### Screening films that contain lanthanum by ionisation energy

The aim is to find, among 8 films that contain lanthanum, one with an ionisation energy of 5.5 eV ± 0.1 eV. Candidates are calculated one by one with r2SCAN in the unnamed plane-wave code. Structures were taken from an earlier relaxation with PBE. Earlier calculations give the band gap for each candidate. These values are listed below.

```
candidate          crystal structure                    film  band gap (eV)
Na5La3Lu2O10(110)                  –  8 Å, Lu at the surface          2.515
KLaHf2O6(100)                   Imm2                   5.9 Å          3.937
Na5La3Dy2O10(110)                  –  8 Å, Dy at the surface          1.360
NaLaSeO(11-20)                   R3m                  12.0 Å          2.229
LaAgO2(11-20)               P6_3/mmc                   9.6 Å          2.692
NaLaO2(110)                        –  8 Å, La at the surface          2.185
Na5La3Sm2O10(110)                  –  8 Å, Sm at the surface          1.006
La2AlFeO6(11-20)                 R-3                  11.1 Å          1.381
```

The choice is guided by earlier results for films that contain lanthanum. In these, the ionisation energy is mostly higher where the band gap is larger.

First candidate: Na5La3Dy2O10(110). Result: 3.1 eV. This is too low. A crystal with a larger band gap is next: KLaHf2O6(100), with 3.937 eV. It gives 5.5 eV. This crystal matches the target. No further candidates are needed.